## GaInCu2O4 (P-3m1): finding the share of Ga replaced by Al that gives the wanted band gap

For GaInCu2O4 (P-3m1), which share of Ga replaced by Al gives a band gap of 0.95 eV? A result within 0.02 eV counts. We find out with PBE+U in Quantum ESPRESSO. We did not relax the structures with the same method. That step was done with PBE. Pick from 0, 33.3, 66.7 and 100 %. Those are the only settings we can run.

First run: at 100 %, we get 1.05 eV. Since the first setting was at the end of the list and gave a value that is too high, the remaining settings all lie on one side. We take 66.7 %. The result is 0.96 eV. Good, that is within the tolerance. No more runs are needed.